Finding the biaxial strain in the (110) plane that gives Cs3Sb (Fm-3m) the wanted mean nearest-neighbour distance

The task is to determine the biaxial strain in the (110) plane that brings the mean nearest-neighbour distance of Cs3Sb (Fm-3m) to 4.036 Å ± 0.001 Å, by calculations with PBE in VASP. No setting other than 0, +0.8, +1.6 and +2.4 % is available for a run.

At 0 %, the starting point, the result is 4.048 Å.

A value too high at the extreme setting leaves settings on one side only. Of these, +0.8 % comes next. Its result is 4.045 Å.

The last step went the right way but not far enough. The next run, at +1.6 %, gives 4.041 Å.

A straight line through the last two runs reaches the target at about +2.60 %. The nearest available setting is +2.4 %, which gives 4.036 Å.

This meets the tolerance. The search is complete.